Using PBEsol in VASP 6.6.1, we searched for the biaxial strain in its plane that brings the electron affinity of Ge2CO2 (single layer) to 5.77 eV, with a tolerance of 0.01 eV. Our runs are restricted to -3, -1.5, 0, +1.5 and +3 %, which means any answer must come from among these points.

We began at 0 % and obtained 5.83 eV.

The result lay too high. To learn which way to move, we ran a second calculation at +3 %, giving 5.93 eV.

Drawing a straight line through the two most recent results puts the target near -1.8 %. We therefore chose -1.5 %, which is as close as the settings allow, and found 5.78 eV.

The target of 5.77 eV is therefore met at -1.5 %, where the value is 5.78 eV, and three runs were needed to get there.